# Biaxial strain in the (10-10) plane required for a given volume per atom of NaLiTa2O6 (R3)

For NaLiTa2O6 (R3), the biaxial strain in the (10-10) plane is varied until the calculated volume per atom equals 11.20 Å³ within 0.02 Å³. All runs use PBE in VASP 6.6.1. Only the following settings can be evaluated: -3, -2, -1 and 0 %.

The starting point is 0 %. The result there is 11.69 Å³. With the result too high, the next setting is chosen on the side indicated by physics: stretching a crystal usually gives it more volume. The run at -2 % returns 11.35 Å³. From a straight line through the previous two points, the target should be reached at roughly -2.9 %. The next run, at -3 %, gives 11.20 Å³. The result is close enough to the target, and the search stops after three runs.